## Finding the pressure that gives Ba2Sn3PbO9 (P4/mmm) a chosen lattice parameter c

Wanted is the pressure at which the lattice parameter c of Ba2Sn3PbO9 (P4/mmm) comes to 12.11 Å, give or take 0.01 Å. The answer comes from calculations with PET-MAD-S 1.6 in UPET. Results can be obtained at 0, 2.5, 5, 7.5 and 10 GPa only.

At 0 GPa, the first calculation gives 12.33 Å.

So far the value is too high. It is known that pressure usually shortens the lattice parameters. This points to 5 GPa as the next setting. The result is 12.21 Å.

A linear estimate from the last two runs puts the target at about 9.2 GPa. The closest setting on offer is 10 GPa. It gives 12.10 Å.

This is within the tolerance. The search ends.

Each run above appears in the table below. The rows follow the order of the runs.

| pressure (GPa) | c (Å) |
|---|---|
| 0 | 12.33 |
| 5 | 12.21 |
| 10 | 12.10 |